Calculations with G0W0@PBE in VASP 6.6.1 were used to find the biaxial strain in the (001) plane at which the minimum direct gap of TiCoSb (half-Heusler) is 2.063 eV, within 0.008 eV. Structures were not relaxed at this level but taken from a PBEsol relaxation. Only -0.75, 0, +0.75 and +1.5 % can be run, and nothing in between.

Starting at 0 % gives 2.084 eV. The value is above target. To find the direction, a second run at -0.75 % gives 2.115 eV. A straight-line estimate through the last two runs gives about +0.51 %. Running the nearest setting, +0.75 %, yields 2.046 eV. The search ends without a setting inside the tolerance. 2.063 eV lies between the results of the neighbouring settings 0 % and +0.75 %. Of the two, +0.75 % is closer, with 2.046 eV. Drawing a straight line between both results gives about +0.41 % at the target.